A target band gap among crystals that contain titanium

Which of 11 crystals that contain titanium has a band gap of 1.7 eV, within 0.1 eV? Candidates are calculated one at a time with r2SCAN+D3(BJ) in the unnamed code.

Previous calculations give these mean nearest-neighbour distances for the candidates.

```
candidate            structure  mean nearest-neighbour distance (Å)
Ti2CuRu                 P4/mmm                               2.6347
TiSeS                     P3m1                               2.4555
SrTiO3        cubic perovskite                               2.1088
TiWS4                     Imma                               2.4083
ZrTiSe2S4                   Pm                               2.3519
BaSrTi2O6                 P4mm                               2.0783
HfTiS6                      Pm                               2.2866
Zr2TiSnN4Cl4              Fmm2                               2.1985
CdTiO3                     R3c                               1.9380
ZrTiSe2S2               P2_1/m                               2.5002
MgTiZnSnO6                  R3                               1.9510
```

Among crystals that contain titanium, a larger mean nearest-neighbour distance has mostly gone with a smaller band gap in earlier results, so the choice is made with that in mind.

First candidate: ZrTiSe2S2, with a band gap of 0.3 eV.

Since this falls short, a candidate with a smaller mean nearest-neighbour distance is chosen: HfTiS6 (2.2866 Å), which returns 0.9 eV.

The two most recent results, joined by a straight line, point to a mean nearest-neighbour distance of roughly 2.0018 Å. MgTiZnSnO6, with 1.9510 Å, is the nearest remaining candidate, and its calculation gave 3.3 eV.

A linear estimate from the last two results places the target near a mean nearest-neighbour distance of 2.1747 Å. The closest remaining candidate is Zr2TiSnN4Cl4 (2.1985 Å), which gives 1.7 eV.

Found it. This crystal meets the tolerance after four runs.